A search among crystals that contain aluminium for a given transverse speed of sound

A transverse speed of sound of 2.112 km/s, within 0.100 km/s, is to be found among 14 crystals that contain aluminium. Calculations with PBE in VASP are carried out for one candidate at a time.

The following table gives the mean atomic mass of the candidates, which is available before any calculation is made.

```
candidate    structure  mean atomic mass (u)
Al3Co       Cu3Au type                  35.0
ZnAlGaSe4          I-4                  68.3
Ti2AlGa           Cmmm                  48.1
AlGaB2N4          P3m1                  21.8
AlGaIn2Sb4         R3m                 101.7
GaAlSb2            R3m                  85.1
Al3PN2            P3m1                  23.3
La3AlGe          Pm-3m                 103.3
Al2AsN            P3m1                  35.7
AlGaBiP           Pmm2                  84.2
AlInP2             R3m                  50.9
YAl3        Cu3Au type                  42.5
Al2Ga3InP6        P3m1                  47.0
TaAl3           I4/mmm                  65.5
```

For crystals that contain aluminium, a higher mean atomic mass has mostly been found to go with a lower transverse speed of sound in earlier results, and the choice of the next candidate is guided accordingly. The search begins with YAl3, and its transverse speed of sound is found to be 4.052 km/s. Since the value exceeds the target, a candidate with a higher mean atomic mass is chosen, namely AlGaIn2Sb4 (101.7 u). The calculation yields 2.114 km/s. Since this value lies within the tolerance, the crystal is identified as the one that was sought, two runs having been made in all.